A target minimum direct gap among crystals of three elements

Which of 10 crystals of three elements has a minimum direct gap of 6.195 eV, within 0.200 eV? The minimum direct gap is calculated for one candidate at a time, with B3LYP in VASP. Structure relaxation was done earlier, with PBE.

Each candidate's mean atomic mass is known beforehand, as listed below.

```
candidate                  mean atomic mass (u)
GaInP2 (P-4m2)                            61.62
GaIn3P4 (P-43m)                           67.26
Cd3Te2S (I-4m2)                          104.08
Zn2TeSe (R3m)                             84.33
Cd2TeSe (R3m)                            107.85
BPO4 (P3_121)                             17.63
ZrSiO4 (F-43m)                            30.55
YAlO3 (R32)                               32.78
Rb3PBr6 (Fm-3m)                           76.68
BaZrO3 (cubic perovskite)                 55.31
```

For crystals of three elements, earlier results link a higher mean atomic mass with a smaller minimum direct gap in most cases. The choice of the next candidate followed this rule.

The first candidate is BPO4. Its minimum direct gap is 9.460 eV. This is too high. A crystal with a higher mean atomic mass is next. This is BaZrO3, with a mean atomic mass of 55.31 u. It gives 5.299 eV. This falls short of the target. YAlO3 is chosen next, since its mean atomic mass of 32.78 u is lower. The result is 6.329 eV. This crystal is therefore the one sought.